We search among 11 crystals with the rock-salt structure for one with a longitudinal speed of sound of 4.989 km/s within 0.200 km/s, computing one candidate at a time with WC in GPAW 26.7.0. For each candidate we already know the mean atomic mass, given below:

| candidate | mean atomic mass (u) |
|---|---|
| LiBr | 43.42 |
| AlP | 28.98 |
| LiI | 66.92 |
| PbSe | 143.09 |
| GaN | 41.87 |
| PbS | 119.63 |
| ScN | 29.48 |
| BaS | 84.70 |
| LaS | 85.48 |
| CdO | 64.20 |
| BaO | 76.66 |

Among crystals with the rock-salt structure, a higher mean atomic mass has mostly gone together with a lower longitudinal speed of sound in earlier results, and the search makes use of this.

Candidate one is BaO, which yields 4.659 km/s. This is too low, so we take a crystal with a lower mean atomic mass next: LiI, whose mean atomic mass is 66.92 u. It gives 3.189 km/s. Against the rule of thumb, LiI takes us further from the target, so the mean atomic mass alone does not decide. The search goes on. To raise the result, we pick GaN, whose mean atomic mass is lower at 41.87 u. The calculation gives 8.138 km/s. From a linear estimate through the last two points, the target lies at a mean atomic mass of about 57.81 u. CdO, at 64.20 u, comes closest and returns 5.081 km/s. This crystal matches the target of 4.989 km/s, and the search stops after four runs.